We search 11 crystals of two elements for a minimum direct gap of 2.309 eV within 0.080 eV. The minimum direct gap of each candidate is calculated separately with mBJ+SOC in VASP 6.6.1. Structure relaxation had been done separately with PBEsol.

The mean atomic mass is available for all candidates and appears in the following table.

| candidate | structure | mean atomic mass (u) |
|---|---|---|
| PbS | rock salt | 120 |
| InSb | zinc blende | 118 |
| PbTe | rock salt | 167 |
| ZnTe | zinc blende | 96 |
| Ba3Si2 | P4_32_12 | 94 |
| GaAs | zinc blende | 72 |
| Li3Sb | P6_3/mmc | 36 |
| Li3P | P6_3/mmc | 13 |
| SnS | Pnma | 75 |
| AlSb | zinc blende | 74 |
| SnS | zinc blende | 75 |

Earlier results for crystals of two elements show that those with a higher mean atomic mass mostly have a smaller minimum direct gap. This guides the choice among the candidates.

The search starts with Li3P, which gives 2.845 eV. This result is too high, so the next candidate should have a higher mean atomic mass. It is Li3Sb, with a mean atomic mass of 36 u, and gives 2.331 eV. The result agrees with the target of 2.309 eV within the tolerance. This crystal is the one looked for.